The question was which of 17 crystals of space group I4/mmm had a formation energy of -1.9987 eV/atom, within 0.1000 eV/atom. We calculated the formation energy one candidate at a time, with PBEsol in the unnamed plane-wave code. Earlier calculations gave the mean nearest-neighbour distance of each candidate. The table lists them.

\begin{tabular}{lr}
\hline
candidate & mean nearest-neighbour distance (Å) \\
\hline
Ca2VO4 & 1.9926 \\
ThMn2Ge2 & 2.5473 \\
Ta8Co & 2.7564 \\
NiCu2Pt & 2.5682 \\
La2CoO4 & 2.1214 \\
V3Ni2 & 2.4883 \\
Ti3Cu2 & 2.6030 \\
NiRu2Si6 & 2.3799 \\
Pt2Si2Ge & 2.4978 \\
W3As4 & 2.6118 \\
WGe2 & 2.6753 \\
Al2FeNi5 & 2.4867 \\
HfTi3N4 & 2.1298 \\
YSc4N5 & 2.2089 \\
Cu2Sn & 2.6029 \\
W3Ge4 & 2.6391 \\
TiIn2Co5N2 & 2.0781 \\
\hline
\end{tabular}

Among crystals of space group I4/mmm, a larger mean nearest-neighbour distance had mostly gone with a higher formation energy in earlier results. We used this to choose.

1. The first candidate was W3As4. Its formation energy came out as 0.1040 eV/atom.
2. That was too high. So a crystal with a smaller mean nearest-neighbour distance came next: La2CoO4, with 2.1214 Å. It gave -2.6787 eV/atom.
3. From the last two results, a straight line pointed to a mean nearest-neighbour distance near 2.2412 Å. We took YSc4N5, whose mean nearest-neighbour distance was 2.2089 Å. It gave -1.9753 eV/atom.

That result lay within the tolerance. This was the crystal looked for, found after three runs.